# Search over share of In replaced by Sc for a target mean nearest-neighbour distance in InN (rock salt)

Calculations with r2SCAN in VASP were run to find the share of In replaced by Sc that brought the mean nearest-neighbour distance of InN (rock salt) to 2.290 Å within 0.004 Å. Only the settings 0, 25, 50, 75 and 100 % were available for runs.

At 100 %, the initial run yielded 2.255 Å. Since the first run was already at the limit of the range and gave too low a value, the remaining settings all lay in one direction. 75 % was selected next. Result: 2.277 Å. By linear estimate from the two latest runs, the target lay near 60 %. The next run used 50 % and gave 2.290 Å. That value lay within the tolerance, and the search was closed.